We look for the biaxial strain in the (110) plane that brings the density of Ni (fcc) to 9.62 g/cm³, allowing a tolerance of 0.01 g/cm³. The calculations use LDA in GPAW. Calculations are available only at 0, +0.5, +1 and +1.5 %, so the answer has to be one of these settings.

We begin at +1 % and obtain 9.60 g/cm³. With the value too low, the relevant fact is that stretching a crystal usually lowers its density. Accordingly the next run uses 0 %, giving 9.72 g/cm³. The target is bracketed by 0 % and +1 %, so we run at +0.5 % next and find 9.66 g/cm³. Here the search finds no suitable setting. 9.62 g/cm³ falls between the results of +0.5 % and +1 %, two neighbouring settings, and both lie outside the tolerance. The closest result is that of +1 %, namely 9.60 g/cm³, and a linear interpolation suggests +0.83 %.